### Search over biaxial strain in the (111) plane for a specified in-plane stress of WO3 (ReO3 type)

This entry records a search for the biaxial strain in the (111) plane at which WO3 (ReO3 type) has an in-plane stress of 4.6 GPa, to within 0.5 GPa. All runs use PBEsol in Quantum ESPRESSO. No settings other than -1.6, -0.8, +0.8 and +1.6 % could be computed in this series.

The first run, at +0.8 %, gave 2.4 GPa. It is known that more stretching needs more tensile stress. As the present value is too low, the search moved to +1.6 %, which gave 4.8 GPa. This result falls within the accepted tolerance around the target of 4.6 GPa. No further setting was tested. For a result of exactly 4.6 GPa, interpolation between the runs indicates about +1.533 %.